At which biaxial strain in the (001) plane does the band gap of Si2N2O (Cmc2_1) reach 5.42 eV, within 0.01 eV? revPBE+D3(BJ) calculations in CP2K are used to find out. Runs are available only at -0.5, 0, +0.5 and +1 %.

We begin at 0 % and obtain 5.50 eV. This is too high, and one run does not show which way to go, so a second run is made at +1 %. It gives 5.34 eV. A straight line through the last two runs reaches the target at about +0.50 %. The nearest available setting, +0.5 %, gives 5.42 eV. This is within the tolerance, and the search ends.